This record asks which of 11 crystals that contain tantalum has a density of states near the Fermi level of 0.34 states/eV per atom, to within 0.04 states/eV per atom. The density of states near the Fermi level is calculated for one candidate at a time with PBE in FLEUR MaX-R8.1. For reference, the mean atomic mass of every candidate is given below.

\begin{tabular}{lrr}
\hline
candidate & structure & mean atomic mass (u) \\
\hline
Ta2ZnSi & Pmmm & 114 \\
TaNb2C3 & Immm & 67 \\
Hf2Ta3C5 & R-3m & 96 \\
ZrTaGe2 & R-3m & 104 \\
Ta3VWC5 & R3m & 84 \\
Ta3NbC4 & Pmmm & 85 \\
Hf2Ta & P-3m1 & 179 \\
Ti4TaC5 & I4/mmm & 43 \\
TaNb4 & Fmmm & 111 \\
TaWC2 & R-3m & 97 \\
Ti2TaNbN4 & P2/m & 53 \\
\hline
\end{tabular}

Earlier work on crystals that contain tantalum suggests that their mean atomic masses and densities of states near the Fermi level mostly rise together, a higher mean atomic mass going with a higher density of states near the Fermi level. That guided the selection here.

1. The search begins with Ti4TaC5, whose density of states near the Fermi level comes out at 0.23 states/eV per atom.
2. The value is below the target, so TaNb2C3 is chosen for its higher mean atomic mass of 67 u. Its result is 0.34 states/eV per atom.

As this is close enough to the target of 0.34 states/eV per atom, no further crystals were examined.